This section determines the share of Ge replaced by Ga for which Ta3Ge (Pm-3n) has a volume per atom of 17.346 Å³, with a tolerance of 0.008 Å³. The calculations were done with VASP at the PBE level. Calculations are available only at the following settings: 0, 25, 50, 75 and 100 %.

The first run, at 50 %, gives 17.436 Å³. The value lies above the target. To fix the direction, a further run at 75 % is made. It gives 17.479 Å³. The last step went in the wrong direction, so the next run is at 25 %, on the other side. It gives 17.394 Å³.

Direction correct, step insufficient. The next run at 0 % gives 17.345 Å³. This is within the tolerance, and the search ends. Interpolated between the calculated settings, the point at which the value equals 17.346 Å³ lies at about 0.5 %.